The task is to find the strain along [110] under uniaxial stress at which the volume per atom of HfSiO4 (I4_1/amd) reaches 10.707 Å³, within 0.004 Å³. We answer this with r2SCAN calculations in VASP 6.6.1. The available settings are -1.5, -0.75, 0, +0.75 and +1.5 %. Nothing in between can be computed.

Our starting point is −1.5 %, with a result of 10.638 Å³. We know that stretching a crystal usually gives it more volume. With the current value too low, that points towards 0 %, and the run there gives 10.683 Å³. A straight line through the last two runs reaches the target at about +0.80 %. The nearest setting available is +0.75 %, which gives 10.705 Å³. The result lies within the tolerance, which completes the search.